Among 10 films that contain silicon, one with a minimum direct gap of 0.8 eV within 0.2 eV is the goal. We compute the minimum direct gap candidate by candidate with PBE in SIESTA. The following table reports the mean nearest-neighbour distance of each candidate as known from earlier calculations.

\begin{tabular}{lrrr}
\hline
candidate & crystal structure & film & mean nearest-neighbour distance (Å) \\
\hline
Si2C(110) & Imma & 6.4 Å & 1.830 \\
Cs2SiF6(110) & Fm-3m & 12.5 Å & 2.039 \\
HfSiO4(110) & F-43m & 5.8 Å & 1.704 \\
LaNbSi2O8(100) & I-4m2 & 3.4 Å & 1.746 \\
Si3N4(0001) & P6\_3/m & 5.8 Å & 1.683 \\
SiO2(110) & – & 12 Å, O at the surface & 1.740 \\
SnGeSiC(11-20) & P3m1 & 7.4 Å & 2.079 \\
In2Si2O7(110) & C2/m & 10.5 Å & 1.750 \\
La2Si3N4O3(100) & P-42\_1m & 11.7 Å & 1.793 \\
Si2Sn3O10(001) & – & 8 Å, Si at the surface & 1.837 \\
\hline
\end{tabular}

For films that contain silicon, earlier results link a larger mean nearest-neighbour distance to a smaller minimum direct gap in most cases, and the search relies on this link.

First in line is Si3N4(0001), with a calculated minimum direct gap of 2.1 eV.

That is too high, so the next candidate has a larger mean nearest-neighbour distance: La2Si3N4O3(100), at 1.793 Å. It gives 2.1 eV.

Too high, so we pick a crystal with a larger mean nearest-neighbour distance. The choice is Si2C(110), at 1.830 Å, which gives 0.4 eV.

The search finds no crystal that meets the target. Its rule and the data collected so far limit the mean nearest-neighbour distance of the wanted crystal to the range from 1.793 Å to 1.830 Å, but the list of untried candidates contains none in that range. Si2C(110) gives the nearest value, 0.4 eV.